Which of 10 crystals of space group I4/mmm has a volume per atom of 9.8 Å³, within 0.3 Å³? Calculations in SevenNet 0.13.0 with SevenNet-l3i5 answer this, one candidate after another.

The mean atomic mass of all candidates is already available. It is listed below.

| candidate | mean atomic mass (u) |
|---|---|
| Mg3Cu2O5 | 28 |
| Mn3GaCo4 | 59 |
| ZrPb2O4 | 81 |
| SrCaTi4Pb2O12 | 46 |
| EuNi2Ge2 | 83 |
| LiTlPd2 | 106 |
| ScAu2 | 146 |
| MgZn2O3 | 34 |
| RhIr3 | 170 |
| RuPb2O4 | 83 |

We use a rule from earlier results for crystals of space group I4/mmm. In these crystals, the volume per atom mostly rises with the mean atomic mass. So a higher mean atomic mass points to a larger volume per atom.

1. First, RuPb2O4 is calculated. Its volume per atom is 14.5 Å³.
2. The value lies above the target. So the next candidate should have a lower mean atomic mass. We take Mg3Cu2O5, whose mean atomic mass is 28 u. The result is 9.6 Å³.

The value for Mg3Cu2O5 is 9.6 Å³. This meets the target of 9.8 Å³.